The density of states near the Fermi level of TaNbCo6 (P4/mmm) as a function of the biaxial strain in the (001) plane

For TaNbCo6 (P4/mmm), the aim is a density of states near the Fermi level of 1.029 states/eV per atom, within 0.004 states/eV per atom, and the quantity to be varied is the biaxial strain in the (001) plane. The calculations were carried out at the PBEsol level in VASP 6.6.1. Calculations are, however, available only at -1.6, -0.8, 0, +0.8 and +1.6 %, so the answer must be drawn from these settings alone.

Starting at 0 %, one obtains 1.001 states/eV per atom.
The result lies below the target, but one run cannot indicate the direction to move. A second run at -1.6 % gives 0.983 states/eV per atom.
On a linear estimate, the target should be met at approximately +2.49 %. The closest setting on offer is +1.6 %, and there the result is 1.068 states/eV per atom.
The results at 0 % and +1.6 % fall on either side of the target. A run at the intermediate setting +0.8 % gives 1.031 states/eV per atom.
With the target met to within the tolerance, nothing further is required.